**Setting the density of In4NiAg (I422) by adjustment of the biaxial strain in the (001) plane**

For In4NiAg (I422), the aim is a density of 8.225 g/cm³, within 0.006 g/cm³, and the quantity to be varied is the biaxial strain in the (001) plane. The calculations were carried out at the PBE level in VASP 6.6.1. Calculations are, however, available only at -0.5, 0, +0.5 and +1 %, so the answer must be drawn from these settings alone.

Starting at −0.5 %, one obtains 8.254 g/cm³. It is known that stretching a crystal usually lowers its density. As the result obtained so far is too high, the search moves accordingly to 0 %, where the value is 8.224 g/cm³. As this is within the tolerance of the target, the search is complete, having required two runs in all.